## Finding the right biaxial strain in the (0001) plane for a target volume per atom in C (R-3m)

My question here is simple: what biaxial strain in the (0001) plane brings the volume per atom of C (R-3m) to 8.77 Å³, give or take 0.03 Å³? To find out, I ran GFN1-xTB calculations in tblite. The settings available to me were limited to -2, -1, 0, +1 and +2 %.

I started at 0 % and got 8.61 Å³. So far the value was too low. It is well established that stretching a crystal usually gives it more volume, so the next setting to try was +2 %, and it gave 8.94 Å³. A straight line through the last two runs reaches the target at about +1.0 %. The nearest setting available is +1 %, and it gives 8.77 Å³. That result lies within the tolerance, so three runs were all it took.

The table below lists every run I have just described, in the order in which I carried them out.

| strain (%) | volume per atom (Å³) |
|---|---|
| 0 | 8.61 |
| 2 | 8.94 |
| 1 | 8.77 |